Calculations in FLEUR MaX-R8.1 with LDA (VWN) give the minimum direct gap of one candidate at a time. The search covers 9 crystals that contain selenium. The target is 0.17 eV, within 0.04 eV. Each crystal structure was first relaxed with HSE06+D3, then used in these calculations. The table lists the known mean atomic mass of each candidate:

```
candidate          mean atomic mass (u)
GaSe (P6_3/mmc)                   74.35
Bi2TeSe2 (R-3m)                  140.70
HfSe2 (R-3m)                     112.14
InSe (R3m)                        96.90
MoSe2 (R3m)                       84.63
SiSe2 (CdI2 type)                 62.01
InSe (P6_3/mmc)                   96.90
Bi2Te2Se (R-3m)                  150.43
Bi4As2Se3 (P-3m1)                135.85
```

We can use a trend here. Earlier results for crystals that contain selenium show that the minimum direct gap is mostly smaller where the mean atomic mass is higher. This points to the next candidate.

1. We start with Bi4As2Se3. The result is 0.28 eV.
2. Too high. We move to a higher mean atomic mass and pick Bi2TeSe2 (140.70 u). The result is 0.69 eV.
3. Bi2TeSe2 did not follow the trend. Its result lies further from the target. Clearly mean atomic mass is only part of the picture. The search goes on. Since the value is too high, the next choice is Bi2Te2Se, with a higher mean atomic mass of 150.43 u. The result is 0.16 eV.

It meets the tolerance. This crystal is the answer, found after three runs.